For ZnCoO2 (P3m1), the task is to find the biaxial strain in the (0001) plane at which the strain normal to the plane comes to -1.22 %, give or take 0.30 %. The runs were done with PBEsol in VASP 6.6.1. Keep in mind that we can only run the calculations at -2.4, -1.2, +1.2 and +2.4 %, so the answer has to be one of those settings.

The first run, at +2.4 %, gives -3.16 %. The current result is too low, and a crystal that is stretched in a plane usually gets thinner across it. Putting those two together, the next setting to try was +1.2 %. It gave -1.29 %. This result is within the tolerance, which ends the search.